For ZnS (zinc blende), the transverse strain depends on the strain along [111] under uniaxial stress. Using Stillinger-Weber in LAMMPS, we search for the strain along [111] under uniaxial stress that gives -0.731 %, within 0.080 %. Consider only -2, -1, +1 and +2 %, since runs at any other setting are not possible here.

The run at -1 % returns 0.416 %.

The current result is too high. It is known that a crystal that is stretched in one direction usually shrinks across it. The search therefore moves to +2 %, which gives -0.693 %.

Since this agrees with the target -0.731 % within the tolerance, the search stops here.